Which of 8 crystals that contain potassium has a formation energy of -2.844 eV/atom, within 0.060 eV/atom? This was determined by calculating the formation energy of one candidate at a time in VASP with PBE.

For each candidate, volume per atom is already known from earlier calculations and is listed here:

```
candidate          volume per atom (Å³)
K4SeS4 (P-43m)                     31.5
Cs2KScV2O8 (P3m1)                  17.9
KCl (rock salt)                    32.5
KSn2BiO6 (Pmm2)                    14.1
KLiZrS3 (Cmcm)                     22.5
K2TaNbS6 (Pmm2)                    25.5
KSc2TaO6 (P4mm)                    13.2
KLiS (P6_3/mmc)                    23.3
```

The choice was guided by a trend seen in earlier results for crystals that contain potassium: a larger volume per atom mostly comes with a higher formation energy.

Starting with K4SeS4, a value of -0.680 eV/atom is found.

To bring the result down, KSn2BiO6 was tried, having a smaller volume per atom of 14.1 Å³. It gives -1.502 eV/atom.

As the result is above the target, KSc2TaO6 was chosen next for its smaller volume per atom (13.2 Å³). This gives -2.864 eV/atom.

This crystal is thus the one that was sought, found after three runs.